**Ga4InSb3P2 (R3m): setting the strain normal to the plane by biaxial strain in the (0001) plane**

At what biaxial strain in the (0001) plane does the strain normal to the plane of Ga4InSb3P2 (R3m) reach −0.359 %, within 0.070 %? Calculations with PET-OMat-S in UPET answer this. For this search, the available settings are -1.5, -0.75, +0.75 and +1.5 %. Values in between cannot be calculated.

The first run, at +1.5 %, gives −0.640 %. Our value is too low. Because a crystal that is stretched in a plane usually gets thinner across it, the search moves toward −0.75 %. That run gives 0.332 %.

By a straight line through the last two points, the target lies at about +0.85 %. The run at +0.75 %, the nearest setting, gives −0.331 %. It meets the tolerance. In total the search took three runs.